The ionisation energy of 10 films with (11-20) faces that contain nitrogen is calculated one candidate at a time, with HSEsol in VASP, until one comes within 0.06 eV of 7.65 eV. These calculations used structures relaxed in advance with PBE.

Earlier calculations give the following values of band gap for the candidates.

```
candidate         crystal structure    film  band gap (eV)
Sc2AlInN4(11-20)               P3m1   8.7 Å           2.41
HgSnPN(11-20)                  P3m1   7.9 Å           1.27
Al2InP2N(11-20)                P3m1   5.6 Å           1.40
BN(11-20)                  wurtzite  10.2 Å           5.42
B2PN(11-20)                     R3m   8.7 Å           1.12
InN(11-20)                 wurtzite   3.6 Å           1.97
ScAlGaN3(11-20)                P3m1   9.2 Å           2.10
Al2PN(11-20)                   P3m1   7.0 Å           2.33
ScInN2(11-20)                  R-3m   6.6 Å           1.25
AlGaPN(11-20)                   R3m   3.5 Å           3.37
```

The choice was guided by a trend found in earlier results for films with (11-20) faces that contain nitrogen: where the band gap is larger, the ionisation energy is mostly higher as well. ScAlGaN3(11-20) is calculated first and gives 5.09 eV. The result lies below the target, so AlGaPN(11-20), whose band gap is larger at 3.37 eV, is calculated next. It yields 6.49 eV. To raise the result, a candidate with a larger band gap is selected: BN(11-20) (5.42 eV), giving 7.64 eV. As the result lies within the tolerance, the search ended with this crystal.